Identifying, among crystals of space group C222, a crystal with a given band gap

Which of 10 crystals of space group C222 comes to a band gap of 6.13 eV, within 0.20 eV, was determined through successive PBE calculations in GPAW, one candidate per run. The underlying structures are those obtained from an earlier relaxation with PBEsol.

The candidates are listed below together with their known mean atomic masses.

| candidate | mean atomic mass (u) |
|---|---|
| Zr2HfTiO8 | 44.73 |
| Si2GeO6 | 24.98 |
| Zr2WGe6 | 89.12 |
| Si2CO6 | 18.24 |
| Zr2HfNbO8 | 48.49 |
| ZrHfSn2O8 | 52.93 |
| AlGa2In3Sb6 | 103.45 |
| Zr3HfO8 | 48.35 |
| ZrHfW2O8 | 63.78 |
| ZrGe3O8 | 36.43 |

Earlier results for crystals of space group C222 show that those with a higher mean atomic mass mostly have a smaller band gap, and this trend guided the choice.

1. The search begins with Zr2WGe6, which gives 0.00 eV.
2. Too low a value calls for a lower mean atomic mass, so Si2CO6, with 18.24 u, follows and gives 6.03 eV.

Its result meets the target of 6.13 eV within the tolerance, which identifies it as the crystal sought.